We sought, among 8 crystals of space group I-42d, a crystal with a density of 7.334 g/cm³ to within 0.200 g/cm³. Candidates were calculated one after another with PET-OMat-S+D3(BJ) using UPET 0.3.1.

The known values of the mean atomic mass for the candidates are given in the following table.

```
candidate   mean atomic mass (u)
NaPN2                       20.5
LiAlTe2                     72.3
GaCuS2                      49.3
GaAlN2                      31.2
BeSiN2                      16.3
GaAuTe2                    130.5
ZnSnN2                      53.0
Hf2InPt2Sb                 164.0
```

Among crystals of space group I-42d, a higher mean atomic mass has mostly been found together with a higher density in earlier results, and the selection of candidates was guided accordingly.

The search started with NaPN2, whose density comes out as 3.187 g/cm³. To raise the result, we selected a crystal with a higher mean atomic mass: ZnSnN2, at 53.0 u. Its calculation yields 6.469 g/cm³. A straight line through the two most recent results meets the target at a mean atomic mass near 61.6 u. The nearest remaining candidate, LiAlTe2 with 72.3 u, gives 4.155 g/cm³. Contrary to the rule of thumb, the result for LiAlTe2 moved away from the target, indicating that the mean atomic mass is not the only factor. As the result falls short of the target, we turned to a crystal with a higher mean atomic mass, namely GaAuTe2 (130.5 u), which yields 7.253 g/cm³. With the tolerance met, this crystal is identified as the one sought.